### Search among crystals of three elements for a set density of states near the Fermi level

Search among 12 crystals of three elements for a density of states near the Fermi level of 0.36 states/eV per atom, tolerance 0.01 states/eV per atom. Method: r2SCAN in GPAW, one candidate per run. The input structures had already been relaxed using r2SCAN+rVV10.

The table lists the known mean atomic mass of each candidate.

```
candidate         mean atomic mass (u)
Ge2PbC (P3m1)                     91.1
TaSi2C3 (P3m1)                    45.5
CuSn3O4 (P4mm)                    60.5
ReWTe4 (P-6m2)                   146.7
CuSnO2 (P4mm)                     53.6
SiPb2C (P-6m2)                   113.6
SiSn2C (P-6m2)                    69.4
SiGe2C (P-6m2)                    46.3
Ge2SnC (P3m1)                     69.0
SiGeC (P-3m1)                     37.6
Cd2TeSe (P4/nmm)                 107.8
Si2GeC3 (P3m1)                    27.5
```

Earlier results on crystals of three elements are used here. In that group, the density of states near the Fermi level is mostly higher where the mean atomic mass is higher.

Run 1 is SiGe2C. The density of states near the Fermi level comes out at 0.18 states/eV per atom.

Too low. We choose Ge2PbC, with a higher mean atomic mass of 91.1 u. It gives 0.44 states/eV per atom.

By a straight line through the last two results, the target lies near 77.3 u in mean atomic mass. SiSn2C is closest at 69.4 u. It gives 0.36 states/eV per atom.

This crystal fits the target 0.36 states/eV per atom. The search ends here, after three runs.